Which of 10 crystals that contain zirconium has a minimum direct gap of 2.88 eV, within 0.08 eV? Candidates are calculated one at a time with PBEsol in the unnamed code. The formation energy of every candidate is known from earlier calculations and is listed below.

| candidate | formation energy (eV/atom) |
|---|---|
| Mg2ZrTiO6 (P4/mcc) | −2.78 |
| ZrHfO4 (Cmmm) | −3.48 |
| LaZrNO2 (Pmma) | −2.71 |
| Zr2HfTiS8 (I-42m) | −1.34 |
| Sr3Zr2O7 (I4/mmm) | −3.24 |
| BaZr2SnO6 (Pmm2) | −2.93 |
| KScZr2O6 (P4/mmm) | −2.92 |
| Sr2ZrTiO6 (P4/mcc) | −3.29 |
| Ca2ZrTiO6 (P4/mcc) | −3.25 |
| Sr2ZrTiO6 (Fm-3m) | −3.29 |

Within crystals that contain zirconium, candidates with a higher formation energy have mostly shown a smaller minimum direct gap in earlier results, which directs the selection. Run 1: LaZrNO2, giving 1.32 eV. Next, with a lower formation energy: ZrHfO4 (−3.48 eV/atom), giving 3.66 eV. The linear estimate from the last two results is a formation energy of about −3.22 eV/atom. The closest candidate left is Sr3Zr2O7, at −3.24 eV/atom, which gives 3.34 eV. From a straight line through the last two runs, the target lies near a formation energy of −2.90 eV/atom. KScZr2O6 (−2.92 eV/atom) is nearest among the rest and gives 1.99 eV. The result lies below the target, so the search moves to a lower formation energy. BaZr2SnO6, at −2.93 eV/atom, gives 2.93 eV. This is the crystal being looked for. The search ends after five runs.